For AlIn4P5 (R3m), we search for the biaxial strain in the (10-10) plane that gives a mean nearest-neighbour distance of 2.5275 Å within 0.0020 Å. The runs use PET-OMat-S in UPET. Calculations are available only at -2.4, -1.2, 0, +1.2 and +2.4 %.

A first run at 0 % yields 2.5129 Å. So far the value is too low. The next setting is +1.2 %, chosen because stretching a crystal usually moves its atoms apart. It gives 2.5204 Å. A linear estimate from the last two runs gives about +2.3 %. We run at +2.4 %, the closest setting, and obtain 2.5278 Å. The result lies within the tolerance. The search ends after three runs.